## Dependence of the mean nearest-neighbour distance of MoTe2 (single layer) on the strain along a shortest lattice vector under uniaxial stress and search for a target value

Runs at different values of the strain along a shortest lattice vector under uniaxial stress were performed with MACE-MPA-0 in MACE 0.3.16 in order to bring the mean nearest-neighbour distance of MoTe2 (single layer) to 2.7356 Å, within 0.0006 Å. The settings accessible to the calculations are restricted to 0, +1.2, +2.4 and +4.8 %.

The first calculation, at 0 %, gives 2.7379 Å. With the first run placed at the extreme setting and its value too high, all remaining candidates lay on one side. Of these, +2.4 % was calculated next and yielded 2.7324 Å.

The straight line through the two latest values crosses the target at roughly +1.0 %. Accordingly, +1.2 % is chosen as the nearest available setting, and 2.7352 Å is obtained. The target value, 2.7356 Å, is thus reached within the tolerance, and the search was stopped.